Finding the pressure at which LiBr (wurtzite) reaches a target mean nearest-neighbour distance

The aim is to find the pressure at which LiBr (wurtzite) has a mean nearest-neighbour distance of 2.4102 Å, to within 0.0060 Å. The runs use r2SCAN in GPAW. The available settings are 0, 1.5, 3 and 4.5 GPa, and no others.

A first run at 0 GPa comes out at 2.5421 Å. So far the result is too high. We know that pressure usually brings the atoms closer together. That points to 1.5 GPa, which gives 2.4892 Å. That was the right way, though not far enough. A run further on, at 3 GPa, gives 2.4477 Å. Going by a straight line through the last two results, the target should be near 4.4 GPa. At 4.5 GPa, the nearest setting, we get 2.4133 Å. Good enough. The search is finished.